**Which of the crystals with the rock-salt structure has the target minimum direct gap?**

This search covers 12 crystals with the rock-salt structure. The goal is a minimum direct gap of 0.959 eV within 0.200 eV, and we calculate candidates one at a time using HSE06 in VASP. Before these calculations, all structures were relaxed with r2SCAN.

The table below lists the mean atomic mass of each candidate, which is already known.

```
candidate  mean atomic mass (u)
SrO                        51.8
SrS                        59.8
MgS                        28.2
AlN                        20.5
MgO                        20.2
CaS                        36.1
CuBr                       71.7
GeSe                       75.8
NaI                        74.9
PbSe                      143.1
CsI                       129.9
InF                        66.9
```

For crystals with the rock-salt structure, earlier calculations suggest that the mean atomic mass and the minimum direct gap tend to move in opposite directions: a higher mean atomic mass mostly means a smaller minimum direct gap. That guides which candidate to try.

The first candidate is CuBr, and its minimum direct gap comes out as 3.642 eV. The value lies above the target, and CsI, whose mean atomic mass of 129.9 u is higher, is tried next. The result is 4.890 eV. The step to CsI went against expectations and away from the target. The mean atomic mass alone does not decide the outcome, and we continue from here. Being too high, this points towards a higher mean atomic mass. The candidate PbSe, with a mean atomic mass of 143.1 u, gives 0.846 eV. That meets the target: PbSe gives 0.846 eV, close enough to 0.959 eV. This took three runs.